### Target lattice parameter a among crystals with the zinc-blende structure

The search covers 12 crystals with the zinc-blende structure, with a target lattice parameter a of 4.39 Å and a tolerance of 0.06 Å. The lattice parameter a of one candidate at a time is calculated with RPBE+D3(BJ) in GPAW 26.7.0.

Known values of mean atomic mass for all candidates are given below.

| candidate | mean atomic mass (u) |
|---|---|
| CdS | 72.23 |
| ZnSe | 72.18 |
| CuI | 95.22 |
| AlAs | 50.95 |
| BN | 12.41 |
| GaSb | 95.74 |
| GaF | 44.36 |
| InAs | 94.87 |
| ZnS | 48.72 |
| GaAs | 72.32 |
| BAs | 42.87 |
| MgTe | 75.95 |

In earlier results for crystals with the zinc-blende structure, the lattice parameter a is mostly larger when the mean atomic mass is higher. This relation is used to select the next candidate. For GaAs, the first candidate, the lattice parameter a comes out as 5.53 Å. With the result too high, the search turns to a lower mean atomic mass. BAs, with 42.87 u, gives 4.63 Å. Since the value exceeds the target, a crystal with a lower mean atomic mass is chosen next. This is BN, at 12.41 u, which gives 3.57 Å. The search ends without a match. From the results so far and the rule that guided the search, the wanted crystal should have a mean atomic mass between 12.41 u and 42.87 u, but none of the untried candidates lies in that interval. The closest result was that of BAs, at 4.63 Å.